# Finding the biaxial strain in the (001) plane that gives WO3 (ReO3 type) a target volume per atom

Which biaxial strain in the (001) plane brings the volume per atom of WO3 (ReO3 type) to 14.55 Å³, within 0.04 Å³? Calculations with PET-OMat-S in UPET 0.3.1 can answer this. The available settings are limited to -1.5, -0.75, 0, +0.75 and +1.5 %, so the answer has to be taken from among these.

At 0 %, the calculation gives 14.35 Å³.

Because stretching a crystal usually gives it more volume, and the current value is too low, the appropriate next step is +0.75 %. The run there gives 14.55 Å³. With the result inside the tolerance, the search stops at this point.